This search looks for the strain along [0001] under uniaxial stress that brings the mean nearest-neighbour distance of Ge3Sn (R3m) to 2.568 Å. A deviation of up to 0.002 Å is accepted. All runs use PBE in VASP. Only the settings -2, -1, 0, +1 and +2 % were available for the runs.

A first calculation at 0 % returns 2.555 Å. The result so far is too low. It is known that stretching a crystal usually moves its atoms apart. The next run therefore uses +2 %. It gives 2.571 Å. The runs at 0 % and +2 % lie on opposite sides of the target. The next setting, +1 %, lies between them. It yields 2.563 Å. The search ends without a match. The target of 2.568 Å lies between the results for +1 % and +2 %. Neither result is within the tolerance. The best available setting is +2 %, which gives 2.571 Å. Linear interpolation places the target near +1.6 %.